**Screening point defects in crystals that contain lithium for a chosen defect formation energy**

Runs with LDA in SIESTA are used to find a crystal with a defect formation energy of 1.74 eV, within 0.10 eV. There are 10 point defects in crystals that contain lithium to choose from, and they are calculated one at a time. Earlier calculations give the maximum shift of a host atom for every candidate. They are listed below.

| candidate | crystal structure | defect | max. shift of a host atom (Å) |
|---|---|---|---|
| LiInO | P4/mmm | In vacancy, cell of 23 atoms | 0.49 |
| LiSrH3 | cubic perovskite | H vacancy, cell of 39 atoms | 0.04 |
| Li3N | P6/mmm | H interstitial, +1% biaxial strain in the (0001) plane, cell of 33 atoms | 0.59 |
| Li | R-3m | Li interstitial, +2% biaxial strain in the (111) plane, cell of 37 atoms | 1.11 |
| Li3ClO | Pm-3m | Cl vacancy, cell of 39 atoms | 0.01 |
| LiZnPS4 | I-4 | Zn-on-P antisite, cell of 35 atoms | 0.24 |
| Li4IN | R-3m | Li vacancy (6-fold site), cell of 23 atoms | 0.60 |
| Li3Sb | Fm-3m | Sb vacancy, cell of 31 atoms | 0.15 |
| LiBr | I4/mmm | Li vacancy, +2% biaxial strain in the (001) plane, cell of 31 atoms | 0.11 |
| LiH | rock salt | Li vacancy, cell of 53 atoms | 0.12 |

For point defects in crystals that contain lithium, earlier results link maximum shift of a host atom and defect formation energy. A higher value of one mostly comes with a lower value of the other. The choice of candidates follows this.

The first run is for the Li vacancy in LiBr. It gives 0.47 eV.

Too low a value calls for a smaller maximum shift of a host atom. The next candidate is the Cl vacancy in Li3ClO, at 0.01 Å. The result is 5.46 eV.

The result is too high. So the search turns to a larger maximum shift of a host atom. The choice is the H vacancy in LiSrH3, at 0.04 Å. Its result is 1.73 eV.

The target of 1.74 eV is reached within the tolerance. This crystal is the answer, found after three runs.